## Adjusting pressure to reach a set maximum zone-centre phonon frequency without LO shift for Al2Pt (antifluorite)

The maximum zone-centre phonon frequency without LO shift of Al2Pt (antifluorite) is to be brought to 318 cm⁻¹ (tolerance 1 cm⁻¹) by varying the pressure. Each run uses LDA in GPAW. Available settings for the runs: 0, 1.5, 3 and 4.5 GPa. No other values can be run.

First run at 0 GPa: 302 cm⁻¹.

The starting setting was the end of the available range, and its value was too low. The search can move in one direction only. Next: 1.5 GPa, giving 308 cm⁻¹.

The last two runs, joined by a straight line, put the target near 4.0 GPa. At 4.5 GPa, the nearest setting, the result is 319 cm⁻¹.

The target was 318 cm⁻¹, and this result is within tolerance. Done.

Each of the runs above appears in the following table, earliest first.

| pressure (GPa) | max. phonon at Γ, no LO shift (cm⁻¹) |
|---|---|
| 0 | 302 |
| 1.5 | 308 |
| 4.5 | 319 |